A search was made for the thickness of a film with (110) faces that brought the ionisation energy of GaAs (zinc blende) to 5.133 eV, within 0.010 eV, using calculations with LDA in VASP. The crystal structures had been relaxed beforehand with PBE. No settings other than 4.1, 10.2, 16.3 and 22.4 Å could be used for the runs.

Starting at 4.1 Å, the calculation gave a value of 5.445 eV. Because the opening run sat at an extreme of the range and its result exceeded the target, the search continued from the one side left open. Setting 10.2 Å was tried next and yielded 5.127 eV. As this was within the tolerance, the search stopped at that point.